Runs with PET-OMat-S in UPET 0.3.1 search for the biaxial strain in the (10-10) plane that brings the density of CaAuSb (P6_3mc) to 7.73 g/cm³, within 0.01 g/cm³. Runs are possible only at 0, +0.8, +1.6 and +2.4 %.

At +1.6 %, the first result is 7.65 g/cm³.

The value so far is too low. Since stretching a crystal usually lowers its density, the next setting is +0.8 %. It gives 7.73 g/cm³. That is within the tolerance of the target, so the search ends.